Target: a lattice parameter c of 4.59 Å for Ni2HN (P-4m2), within 0.01 Å. Setting varied: pressure. Method: PET-MAD-S 1.6 in UPET 0.3.1. Values are available at 0, 4, 8 and 16 GPa. Other settings have no entries.

We start at 0 GPa. This gives 4.69 Å. The last value was too high. It is known that pressure usually shortens the lattice parameters. The next run therefore uses 4 GPa, and the result is 4.66 Å. The last two runs give a linear estimate of about 13.3 GPa. The next run is at 16 GPa, the nearest available setting. It gives 4.57 Å. Since the target lies between the runs at 4 GPa and 16 GPa, we try 8 GPa. The result is 4.62 Å. No available setting works. 8 GPa gives a result on one side of 4.59 Å and 16 GPa on the other. They are neighbours. Both miss the tolerance. The nearest result is 4.57 Å, from 16 GPa. Interpolating between the two gives about 12.8 GPa.

Each run described above appears in the table below, in order.

```
pressure (GPa)  c (Å)
0                4.69
4                4.66
16               4.57
8                4.62
```